Solving for strain along [110] under uniaxial stress at a prescribed transverse strain of InP (zinc blende)

The strain along [110] under uniaxial stress is sought at which the transverse strain of InP (zinc blende) comes to 0.36 %, within 0.07 %. The transverse strain is calculated with PET-MAD-S 1.6 in UPET 0.3.1. Runs can be made only at -2.4, -1.2, +1.2 and +2.4 %.

At +1.2 %, the first run gives -0.38 %.

The value is too low. Given that a crystal that is stretched in one direction usually shrinks across it, the appropriate next setting is -1.2 %. The run with -1.2 % gives 0.32 %. The target is 0.36 %, and this result is within the tolerance. Total: two runs.